**Thickness of a film with (0001) faces and the minimum direct gap of SiO2 (P3_221)**

Target: a minimum direct gap of 3.801 eV within 0.010 eV for SiO2 (P3_221). Variable: thickness of a film with (0001) faces. Calculations: PBE, Quantum ESPRESSO 7.5. Only the settings 7.4, 11, 14.7 and 18.4 Å are available for calculation.

The first run is at 14.7 Å and gives 3.772 eV. Since the value is too low and one run cannot show the direction, the next run is at 11 Å. It gives 3.720 eV.

Wrong direction. Next run on the other side, at 18.4 Å: 3.806 eV. That meets the target of 3.801 eV within the tolerance, so no further run is needed.

Summary of runs in the sequence carried out:

```
thickness (Å)	minimum direct gap (eV)
14.7	3.772
11	3.720
18.4	3.806
```